## Picking out a crystal of wanted substitution energy from iodine-doped crystals

The goal is a substitution energy of −0.26 eV, within 0.06 eV, among 13 iodine-doped crystals. Each candidate is calculated in turn, using MACE-MPA-0+D3(BJ) in MACE. Known values of the distance to the site's neighbours, taken from earlier calculations, are given for all candidates in the table.

| candidate | crystal structure | defect | mean distance to neighbours (Å) |
|---|---|---|---|
| Al8Se7S | Pm | I-doped, cell of 32 atoms | 2.76 |
| GaIn3Se2S2 | P3m1 | I-doped, cell of 32 atoms | 2.78 |
| Bi3SbTe5Se | R3m | I-doped, cell of 40 atoms | 3.20 |
| ZrHf3Se3S5 | Pm | I-doped, cell of 24 atoms | 2.95 |
| ZrHf2Se6 | P-3m1 | I-doped, cell of 36 atoms | 2.95 |
| W4SeS7 | P3m1 | I-doped, cell of 48 atoms | 2.72 |
| Sb2TeSe2 | R3m | I-doped, cell of 35 atoms | 3.15 |
| W3MoTe2Se6 | Pmm2 | I-doped, cell of 24 atoms | 2.76 |
| WSeS | P-3m1 | I-doped, cell of 24 atoms | 2.71 |
| ScSbTeSe2 | R3m | I-doped, cell of 35 atoms | 3.12 |
| Sn4Se3S5 | Cm | I-doped, cell of 24 atoms | 3.04 |
| Bi2Sb4Te9 | P-1 | I-doped, cell of 30 atoms | 3.22 |
| WMoSe4 | Pmma | I-doped, cell of 24 atoms | 2.74 |

The choice is guided by earlier results for iodine-doped crystals: where the distance to the site's neighbours is larger, the substitution energy is mostly lower.

Starting from I-doped Sb2TeSe2, the calculated substitution energy is −0.48 eV.

Too low. Moving to a smaller distance to the site's neighbours, we try I-doped Sn4Se3S5 (3.04 Å) and get −0.30 eV.

With this result, the crystal that was looked for is found after two runs.